**Finding the biaxial strain in the (010) plane at which Bi2Se3 (Pnma) reaches a chosen band gap**

This section shows how the biaxial strain in the (010) plane needed for a band gap of 1.245 eV in Bi2Se3 (Pnma) can be found by calculation. We accept a deviation of 0.020 eV and use HSEsol in VASP. The geometry of each crystal was fixed in advance by a relaxation with PBE+D3(BJ). In the present case, a calculation can be run at -4.5, -3, -1.5 and 0 % only.

The first run, at 0 %, gives 1.341 eV. Since the first run sat at the edge of the available settings and its value was too high, the remaining settings all lie on one side. Of these, -3 % is tried next and gives 1.129 eV. A linear estimate from the last two runs places the target near -1.4 %. The closest setting we can use is -1.5 %, and there the result is 1.246 eV. This lies within the tolerance, and we stop the search at this point.